The question here is which biaxial strain in the (001) plane gives ScN (rock salt) a mean nearest-neighbour distance of 2.233 Å, within 0.002 Å. It is answered by a series of LAK calculations in VASP. Calculations are available only at the settings 0, +1.2, +2.4 and +3.6 %.

The search begins at 0 %, where the result is 2.265 Å. First run: extreme setting, value too high. Only the settings on one side remain, so +1.2 % comes next. Result: 2.258 Å. A further step in the same direction is needed, as the target was not yet reached. At +2.4 %, the result is 2.245 Å. A straight line fitted to the previous two runs crosses the target at about +3.5 %. The next calculation uses the closest available setting, +3.6 %, and yields 2.232 Å. This meets the target of 2.233 Å within the tolerance, and the search concludes after four runs.

The table below lists all runs described above, in the order in which they were carried out.

```
strain (%),mean nearest-neighbour distance (Å)
0,2.265
1.2,2.258
2.4,2.245
3.6,2.232
```